The task is to find the pressure at which TiAl (P4/mmm) has a volume per atom of 15.35 Å³, within 0.06 Å³, using PET-OMAD-S calculations in UPET 0.3.1. Not every setting is open to calculation. Runs can be carried out at 0, 3, 6 and 9 GPa only.

The search opens at 6 GPa, with a result of 15.00 Å³.

It is well established that pressure lowers the volume per atom. Given that the current value is too low, 3 GPa is the natural next choice, and it yields 15.36 Å³.

That is within the tolerance, so the search ends after two runs.

Interpolated between the calculated points, the setting for exactly 15.35 Å³ comes to about 3.08 GPa.